The task is to find a crystal with a change in volume per atom of 1.2 %, within 0.2 %, among 12 point defects in crystals that contain arsenic. Calculations run one by one with r2SCAN in the unnamed code. For each candidate, the distance to the site's neighbours is already known from earlier calculations. The values are:

\begin{tabular}{lrrr}
\hline
candidate & crystal structure & defect & mean distance to neighbours (Å) \\
\hline
Ga4Sb2AsP & Pm & S-doped, cell of 32 atoms & 2.50 \\
BaZnAsF & P4/nmm & 25\% Te & 2.82 \\
Ge3As4 & P31c & S-doped, cell of 28 atoms & 2.44 \\
Zn2Ge2As3P & C2 & Bi-doped, cell of 32 atoms & 2.72 \\
ZrAs & P6\_3/mmc & Si-doped, cell of 32 atoms & 2.63 \\
BaRu2As2 & I4/mmm & Sb-doped, cell of 25 atoms & 2.57 \\
CuAsS & Pnma & Pb-doped, cell of 48 atoms & 2.70 \\
YAlAsP & Pmm2 & 25\% Si & 2.37 \\
AlGa2SbAs2 & P3m1 & 5.56\% Zn & 2.52 \\
CdSiAs2 & I-42d & 25\% Ga & 2.53 \\
Ga2CuAsSe2 & I-4m2 & Ge-doped, cell of 54 atoms & 2.38 \\
Al2AsP & P3m1 & Ga-doped, cell of 48 atoms & 2.42 \\
\hline
\end{tabular}

Earlier results for point defects in crystals that contain arsenic show a trend. Those with a larger distance to the site's neighbours mostly have a larger change in volume per atom. This guides the choice of the next candidate.

The first candidate is YAlAsP with 25% Si. Its change in volume per atom comes out as -1.5 %.

Too low. So the next pick has a larger distance to the site's neighbours. Si-doped ZrAs, with 2.63 Å, gives -0.1 %.

The result is below the target. Bi-doped Zn2Ge2As3P has a larger distance to the site's neighbours (2.72 Å) and is tried next. It gives 2.8 %.

Linear estimate: distance to the site's neighbours about 2.67 Å. Closest left: Pb-doped CuAsS, at 2.70 Å. Value: 1.2 %.

This is the crystal the search was for. The search ends.